Target: Young's modulus = 32.30 GPa ± 5.00 GPa. Candidates: 10 crystals of three elements. Method: r2SCAN in VASP 6.6.1, one candidate per run.

Values of mean nearest-neighbour distance for the candidates, from earlier calculations:

```
candidate          mean nearest-neighbour distance (Å)
AgInTe2 (P4/mmm)                                2.9845
Ca5Se4S (Immm)                                  2.9285
KTlCl2 (P-3m1)                                  3.1628
MgBi2O6 (P-42_1m)                               2.0601
CsHgSb (P6_3/mmc)                               3.2468
Zr2SiN4 (spinel)                                1.9368
MnNi2Sb (Heusler)                               2.6114
Hg4SeS3 (P3m1)                                  2.5861
Sn2SbCl (P-6m2)                                 3.1034
K2PtCl4 (P4/mmm)                                2.5768
```

For crystals of three elements, earlier results indicate that the Young's modulus is mostly lower where the mean nearest-neighbour distance is larger. The search uses this as a guide. Run 1: MnNi2Sb, 85.24 GPa. Since the value lies above the target, Ca5Se4S is chosen for its larger mean nearest-neighbour distance of 2.9285 Å. It yields 90.68 GPa. Deviation: the result for Ca5Se4S lies further from the target, although its mean nearest-neighbour distance suggested otherwise. The mean nearest-neighbour distance is not decisive by itself. The search is continued. Since the value lies above the target, KTlCl2 is chosen for its larger mean nearest-neighbour distance of 3.1628 Å. It yields 21.02 GPa. From a straight line through the two latest results, the mean nearest-neighbour distance sought is about 3.1249 Å, so Sn2SbCl, whose mean nearest-neighbour distance of 3.1034 Å is nearest among those remaining, is calculated next. It gives 34.23 GPa. The tolerance is met, and this crystal is the one looked for. The search took four runs.